Using HSEsol in VASP, we calculate the ionisation energy of 9 films with (110) faces one at a time until one reaches 6.37 eV, within 0.20 eV. All structures here are relaxed beforehand with LDA. Previous calculations supply the band gap for all candidates, which the table shows.

```
candidate,crystal structure,film,band gap (eV)
LuScAl2N4(110),–,"8 Å, Lu at the surface",1.579
YScAl2N4(110),–,"8 Å, Y at the surface",0.933
ScAlN2(110),–,"8 Å, Sc at the surface",2.512
ScAl2GaN4(110),–,"8 Å, Ga at the surface",2.291
ZnSnSb2(110),I-42d,4.4 Å,0.974
InSb(110),zinc blende,18.2 Å,1.088
RbKCl2(110),P4/mmm,9.4 Å,6.107
SnS2(110),I-42d,5.7 Å,2.752
SiO2(110),C222_1,4.3 Å,7.446
```

The choice follows a trend seen in earlier results for films with (110) faces. Those with a larger band gap mostly have a higher ionisation energy. For ZnSnSb2(110), our first candidate, the ionisation energy is 5.20 eV. The value is too low. Next comes ScAl2GaN4(110), whose band gap of 2.291 eV is larger, and it gives 5.52 eV. A linear estimate from the last two results points to a band gap of about 5.789 eV. We take RbKCl2(110), at 6.107 eV the closest remaining candidate, and obtain 7.07 eV. That is too high, so we turn to a crystal with a smaller band gap: SnS2(110), with 2.752 eV. It gives 6.51 eV. This is the crystal we are looking for, so the search stops here.